## BN (P-6m2): share of B replaced by Ga required for a given mean nearest-neighbour distance

The aim was to find the share of B replaced by Ga at which the mean nearest-neighbour distance of BN (P-6m2) reached 1.8513 Å, within 0.0200 Å. This was determined by calculations with r2SCAN+rVV10 in VASP. Only the settings 0, 33.3, 66.7, 83.3 and 100 % were open to calculation.

A first calculation at 83.3 % yielded 1.7147 Å. The result fell short of the target, but one run alone did not indicate the direction. A second run at 33.3 % gave 1.5182 Å.

Since the value had moved away from the target, 100 %, on the other side, was tried next and gave 1.8497 Å. With 1.8497 Å at 100 %, the target of 1.8513 Å was met after three runs.